This search examines 9 crystals that contain scandium for a formation energy of -1.552 eV/atom, with a tolerance of 0.090 eV/atom. Each candidate is calculated individually with r2SCAN, using VASP.

The candidates and their mean nearest-neighbour distance, as known from earlier calculations, are given in the table below.

| candidate | structure | mean nearest-neighbour distance (Å) |
|---|---|---|
| YSc2N3 | P-3m1 | 2.31 |
| ScAlO3 | cubic perovskite | 1.95 |
| Sc3ZrN4 | Pm-3m | 2.26 |
| MgSc2HfO6 | P-3m1 | 2.03 |
| Sc2GeS4 | Cmme | 2.58 |
| La2LuScO6 | R3 | 2.20 |
| Y2Sc2AlInP6 | P2/m | 2.70 |
| ScGa2InO6 | R3 | 1.97 |
| ScZrAl | P3m1 | 2.86 |

For crystals that contain scandium, earlier results indicate that the formation energy is mostly higher where the mean nearest-neighbour distance is larger. This trend is used to choose the next candidate. Starting with MgSc2HfO6, one obtains a formation energy of -3.480 eV/atom. Since the result is too low, the search moves to a larger mean nearest-neighbour distance. The candidate Sc2GeS4, whose mean nearest-neighbour distance is 2.58 Å, gives -1.527 eV/atom. This result matches the target within the tolerance, so the crystal is the one being looked for. The search required two runs.